### Matching a wanted change in volume per atom within a set of tungsten-doped crystals

Which of 13 tungsten-doped crystals has a change in volume per atom of -2.559 %, within 0.100 %? The change in volume per atom is calculated for one candidate at a time with MACE-MPA-0 in MACE 0.3.16. Earlier calculations provide the distance to the site's neighbours for every candidate, as given in the following table.

| candidate | crystal structure | defect | mean distance to neighbours (Å) |
|---|---|---|---|
| Ag | fcc | W-doped, cell of 27 atoms | 2.9135 |
| ZrCo2Si2 | I4/mmm | W-doped, cell of 25 atoms | 2.9388 |
| ZrTiN2 | R-3m | W-doped, cell of 28 atoms | 2.2103 |
| HfTiCN | P4/mmm | W-doped, cell of 32 atoms | 2.2249 |
| VMoN2 | P6_3/mmc | W-doped, cell of 32 atoms | 2.1083 |
| Hf3C2N | I4/mmm | W-doped, cell of 30 atoms | 2.2648 |
| Nb4N3 | I4/mmm | W-doped, cell of 35 atoms | 2.1942 |
| NaSn5 | P-42_1m | W-doped, cell of 24 atoms | 3.6547 |
| Hf3TiN4 | Pmmm | W-doped, cell of 32 atoms | 2.2519 |
| Li2TaNbO6 | R-3 | W-doped, cell of 40 atoms | 1.9634 |
| Ti2MoSi2 | P4/mbm | W-doped, cell of 30 atoms | 2.5724 |
| Zr4MoC5 | R-3m | W-doped, cell of 30 atoms | 2.2571 |
| HfV2 | cubic Laves | W-doped, cell of 24 atoms | 2.6045 |

In earlier results for tungsten-doped crystals, the distance to the site's neighbours and the change in volume per atom mostly move in opposite directions, so that a larger distance to the site's neighbours tends to accompany a smaller change in volume per atom. This informs the choice of candidate.

For the first candidate, W-doped NaSn5, the change in volume per atom comes out as -3.259 %.

Since the value falls short of the target, the next candidate has a smaller distance to the site's neighbours. This is W-doped ZrCo2Si2 (2.9388 Å), which yields -2.748 %.

A straight line through the last two results puts the target at a distance to the site's neighbours of about 2.6740 Å. Of the remaining candidates, W-doped HfV2 comes closest (2.6045 Å), and it gives 1.089 %.

Drawing a straight line through the last two points gives a distance to the site's neighbours of approximately 2.9223 Å. Among the candidates not yet calculated, W-doped Ag (2.9135 Å) is nearest, and it gives -0.580 %.

The search is concluded without success. On the evidence so far, and following the rule that directed the search, a distance to the site's neighbours between 2.9135 Å and 2.9388 Å would be required. No candidate yet untried lies in that interval. The result nearest to it was -2.748 %, obtained for W-doped ZrCo2Si2.